The goal is a maximum zone-centre phonon frequency without LO shift of 81.2 cm⁻¹ for SnPb (R-3m), within 1.0 cm⁻¹, by adjusting the biaxial strain in the (10-10) plane. The runs below were done with PBE in the unnamed plane-wave code. Of all the settings one might want, only -3, -1.5, 0, +1.5 and +3 % can actually be computed.

The first calculation is at 0 % and yields 77.0 cm⁻¹. The value is below the target. With only one point the direction is unknown, so I tried -3 % next, which gives 86.4 cm⁻¹. A linear estimate based on the last two runs suggests -1.3 %. The closest setting is -1.5 %, and the calculation there gives 81.3 cm⁻¹. That is within tolerance of the target, so the search stops here.